The target is a maximum zone-centre phonon frequency without LO shift of 268.6 cm⁻¹, within 7.0 cm⁻¹. There are 9 crystals of space group R3m to choose from. Candidates are calculated one by one, using Stillinger-Weber in LAMMPS.

Each candidate's bulk modulus comes from an earlier calculation. The table gathers these values.

| candidate | bulk modulus (GPa) |
|---|---|
| Zn5Hg2SeS6 | 81.4 |
| ZnCdSe2 | 60.2 |
| Zn4CdSe4S | 66.7 |
| Zn3Cd2Te5 | 49.4 |
| Zn5Te3S2 | 88.4 |
| Cd3Hg4Se3S4 | 59.4 |
| ZnHg7Te5Se3 | 46.8 |
| CdHg4Te4Se | 44.0 |
| Hg7Se2S5 | 63.2 |

Among crystals of space group R3m, a higher bulk modulus mostly goes with a higher maximum zone-centre phonon frequency without LO shift. Earlier results show this. We use it to pick the next candidate.

The first candidate is CdHg4Te4Se. Its maximum zone-centre phonon frequency without LO shift comes out at 201.2 cm⁻¹.

That is too low. So the next crystal should have a higher bulk modulus. The choice is Cd3Hg4Se3S4, with a bulk modulus of 59.4 GPa. It gives 362.9 cm⁻¹.

Use a straight line through the two latest results. It suggests a bulk modulus of about 50.4 GPa. The nearest candidate left is Zn3Cd2Te5, at 49.4 GPa. It gives 269.6 cm⁻¹.

That is close enough to 268.6 cm⁻¹. So this crystal is the answer. It took three runs.